Screening crystals that contain silver for a prescribed transverse speed of sound

Among 15 crystals that contain silver, one is to be found whose transverse speed of sound equals 1.938 km/s within a tolerance of 0.080 km/s. The candidates are calculated one after another, with r2SCAN in the unnamed code.

The following values of the volume per atom are available from earlier calculations.

| candidate | structure | volume per atom (Å³) |
|---|---|---|
| CdAg2SnTe3S | Cc | 31.346 |
| CuAgSn2 | P-3m1 | 20.850 |
| LiAgGe | P6_3/mmc | 16.811 |
| Al3Ag | P4/mmm | 16.251 |
| InAg2Au | P-3m1 | 18.906 |
| VAg3 | P4/mmm | 16.766 |
| Ti3Ag | Cu3Au type | 16.964 |
| Ba2AgSbO6 | I4/m | 14.598 |
| GaInAg2Se4 | I-4 | 26.453 |
| AgMo3 | Cu3Au type | 15.697 |
| NiCu2Ag | P4/mmm | 12.599 |
| AgNbO3 | Fd-3m | 14.125 |
| ZnAg2SnS4 | I-4 | 22.980 |
| NiCu2Ag | I4/mmm | 12.587 |
| Cu3AgO2 | R-3m | 14.113 |

Earlier results for crystals that contain silver show a tendency for a larger volume per atom to go with a lower transverse speed of sound, and this tendency guides the search.

For NiCu2Ag (I4/mmm), taken first, the transverse speed of sound comes out as 2.230 km/s. The value lies above the target. A candidate with a larger volume per atom is therefore needed, and Ba2AgSbO6, with 14.598 Å³, is calculated, giving 2.518 km/s. The result for Ba2AgSbO6 has moved away from the target, contrary to the rule of thumb, so the volume per atom is evidently not all that matters. The search is nevertheless continued. A value above the target calls for a crystal with a larger volume per atom. The choice falls on CuAgSn2 (20.850 Å³), which yields 1.906 km/s. This result is within the tolerance of the target, so the search among the crystals is complete.